Y3ScSi6N8O6 (Cm): strain along [100] under uniaxial stress required for a specified volume per atom

For Y3ScSi6N8O6 (Cm), the strain along [100] under uniaxial stress is varied until the volume per atom reaches 11.937 Å³ within 0.007 Å³. All runs use SevenNet-0 in SevenNet. The workflow accepts -1, -0.5, 0, +0.5 and +1 % as settings and no others.

The search starts at 0 %, where the result is 11.887 Å³. +0.5 % is chosen next because the value is too low and stretching a crystal usually gives it more volume. The calculation returns 11.924 Å³. The last step went the right way but not far enough. The next run goes further, to +1 %, and gives 11.961 Å³. Between +0.5 % and +1 % the result passes the target of 11.937 Å³, but both values stay outside the tolerance and no further setting is available. The best result is 11.924 Å³, at +0.5 %. A straight line through the two results reaches the target at about +0.68 %.

For reference, the runs described above appear below in the order of execution.

```
strain (%)  volume per atom (Å³)
0                         11.887
0.5                       11.924
1                         11.961
```